Calculations with PBEsol in SIESTA, made for one candidate at a time, are to find which of 12 crystals that contain lead has a transverse speed of sound of 3.228 km/s, within 0.070 km/s.

Previous calculations provide the mean nearest-neighbour distance for all candidates.

| candidate | structure | mean nearest-neighbour distance (Å) |
|---|---|---|
| Pb2TeS | P4/mmm | 3.119 |
| Cs2Pb2I3Br3 | Cmmm | 3.173 |
| SnPb2Se3 | P-3m1 | 3.041 |
| PbZrO3 | cubic perovskite | 2.246 |
| Ba2ZrPbO6 | Fm-3m | 2.265 |
| ZnPb3S4 | Pm-3m | 2.886 |
| Pt3Pb | Cu3Au type | 2.883 |
| Pb4TeS3 | Pm-3m | 3.048 |
| NiCu2PbS4 | I-4 | 2.260 |
| K4PbP2 | R-3m | 3.043 |
| SrGe2PbO6 | Fm-3m | 2.085 |
| Ba2TiPbO6 | Fm-3m | 2.176 |

Since earlier results for crystals that contain lead mostly pair a larger mean nearest-neighbour distance with a lower transverse speed of sound, the candidates are chosen accordingly.

The search starts with SrGe2PbO6, which gives 3.930 km/s. The value exceeds the target, so the search moves to a larger mean nearest-neighbour distance, taking NiCu2PbS4 (2.260 Å). Its result is 1.638 km/s. By a linear estimate, a mean nearest-neighbour distance of about 2.139 Å should meet the target. Among the remaining crystals, Ba2TiPbO6 lies nearest with 2.176 Å. Its result is 3.489 km/s. A linear estimate from the last two results places the target near a mean nearest-neighbour distance of 2.188 Å. The closest remaining candidate is PbZrO3, at 2.246 Å, which yields 3.206 km/s. The value matches 3.228 km/s within the tolerance, so this is the crystal sought.